We seek the strain along [0001] under uniaxial stress at which ScTe (NiAs type) has a transverse strain of 0.59 %. A deviation of 0.10 % is accepted. The transverse strain is calculated with PBEsol, using CP2K. Only the settings -2.4, -1.2, +1.2 and +2.4 % can be computed. Values between them are not available.

At +2.4 %, the starting point, the value is -1.07 %. The current value is too low. We recall that a crystal that is stretched in one direction usually shrinks across it. This points to +1.2 % as the next setting, and the calculation gives -0.54 %.

A linear estimate from the last two results points to about -1.4 %. We take the closest setting, -1.2 %, and obtain 0.58 %. The target of 0.59 % is thus met. The search required three runs.

The following table summarises the runs. The order is that in which they were carried out.

```
strain (%)  transverse strain (%)
2.4                         -1.07
1.2                         -0.54
-1.2                         0.58
```